We sought the strain along [11-20] under uniaxial stress at which the density of CoCu (WC type) reached 9.322 g/cm³ to within 0.005 g/cm³, using PBEsol calculations in Quantum ESPRESSO. Runs were possible only at -1.6, -0.8, 0, +0.8 and +1.6 %.

Starting at 0 %, we obtained 9.344 g/cm³. Because stretching a crystal usually lowers its density, and the value so far was too high, we moved to +1.6 %. It gave 9.291 g/cm³. From a straight line through the last two points, the target lay at about +0.66 %. The run at +0.8 %, the nearest setting, gave 9.319 g/cm³. It was within the tolerance, so the search stopped there.